For ZnCu2SnO4 (P-3m1), the biaxial strain in the (0001) plane that gives a volume per atom of 13.31 Å³, within 0.02 Å³, is sought with PBEsol calculations in VASP 6.6.1. The search is limited to runs at 0, +0.75, +1.5 and +2.25 %.

Starting at 0 % gives 13.06 Å³.

It is known that stretching a crystal usually gives it more volume. With the current value too low, the next setting is +1.5 %, giving 13.32 Å³.

That is close enough to 13.31 Å³, within tolerance, so no further run is made.